The aim is the biaxial strain in the (001) plane that brings the volume per atom of NiCu3 (C2/m) to 11.897 Å³ within 0.010 Å³. The calculations use MACE-MPA-0 in MACE. Calculations are available only at 0, +0.75, +1.5 and +2.25 %.

The first run, at 0 %, gives 11.701 Å³. The value so far is too low. Since stretching a crystal usually gives it more volume, the next run used +0.75 %, which gave 11.770 Å³.

A straight line through the last two runs reaches the target at about +2.13 %. The nearest available setting, +2.25 %, gives 11.903 Å³. The result meets the target of 11.897 Å³ within the tolerance, ending the search after three runs.